**Searching crystals that contain chlorine for a target volume per atom**

The volume per atom of 11 crystals that contain chlorine is not yet known. One with 23.0 Å³, within 0.7 Å³, is wanted. They are calculated one at a time with rev-vdW-DF2 in CP2K 2026.2. The candidates and their known mean atomic mass are as follows:

| candidate | mean atomic mass (u) |
|---|---|
| CsLiCl2 (P4/nmm) | 52.7 |
| InCl (I4/mmm) | 75.1 |
| NbSbI4Cl4 (Cmmm) | 86.4 |
| PbBrCl (Cmmm) | 107.5 |
| CsAgCl2 (P4/nmm) | 77.9 |
| LiCl (rock salt) | 21.2 |
| GaCuCl4 (Cmmm) | 45.8 |
| CsSrBrCl2 (P4mm) | 74.3 |
| NaLiCl2 (P4/mmm) | 25.2 |
| Ru2BrCl5 (Amm2) | 57.4 |
| Cs4Sn4Br5Cl7 (Pm) | 82.7 |

Among crystals that contain chlorine, those with a higher mean atomic mass mostly have a larger volume per atom. Earlier results show this. The search uses it.

CsSrBrCl2 goes first and gives 38.5 Å³. The value is too high. So the next pick is LiCl, whose mean atomic mass is lower, at 21.2 u. It gives 16.8 Å³. A straight line through the last two results puts the target at a mean atomic mass of about 36.4 u. Of the candidates left, GaCuCl4 is closest, at 45.8 u. It gives 21.2 Å³. By a straight line through the last two results, the target lies near a mean atomic mass of 55.9 u. Ru2BrCl5 comes closest among the rest (57.4 u) and gives 22.9 Å³. Ru2BrCl5 meets the target with 22.9 Å³. That took four runs.